For KMgF3 (cubic perovskite), the isotropic strain was sought at which the minimum direct gap equalled 6.65 eV to within 0.03 eV. All runs used PBE in the unnamed code. Runs were restricted to 0, +0.6, +1.2, +1.8, +2.4 and +3 %.

The search started at 0 %, which gave 7.28 eV. The search started from an end setting, where the value was found to be too high. This left settings on one side only. +1.2 % followed and yielded 7.03 eV. A straight line through the last two runs reached the target at about +3.02 %. The nearest available setting was +3 %, which gave 6.67 eV. The tolerance was met, and the search ended here.